## Shear strain between [001] and [100] as a control on the mean nearest-neighbour distance of K2TaNbO6 (P4/mmm)

We ask at which shear strain between [001] and [100] the mean nearest-neighbour distance of K2TaNbO6 (P4/mmm) reaches 2.1566 Å, within 0.0007 Å, and answer this with PBEsol calculations in the unnamed plane-wave code. Calculations are available only at the following settings: 0, +1.8, +3.6 and +5.4 %.

We begin at +3.6 %, where the calculation yields 2.1469 Å. That falls short of the target. To learn which way the value moves, a second run is made at +1.8 %, yielding 2.1519 Å.

The last two runs, joined by a straight line, point to roughly +0.1 %. At 0 %, the closest setting available, the value is 2.1567 Å. With the result now inside the tolerance, the search ends. It required three runs in all.